**Finding the pressure that gives K5AgTe3 (P-62m) a chosen volume per atom**

For K5AgTe3 (P-62m), the pressure is sought at which the volume per atom comes to 41.63 Å³ (within 0.30 Å³). The runs use PET-MAD-S 1.6 in UPET 0.3.1. Runs are possible only at the following settings: 0, 0.5, 1 and 2 GPa.

At 0 GPa the first run gives 43.81 Å³.

So far the value is too high, and pressure lowers the volume per atom. Hence the next run uses 0.5 GPa. Result: 41.71 Å³.

The result is close enough to 41.63 Å³, and the search is complete after two runs.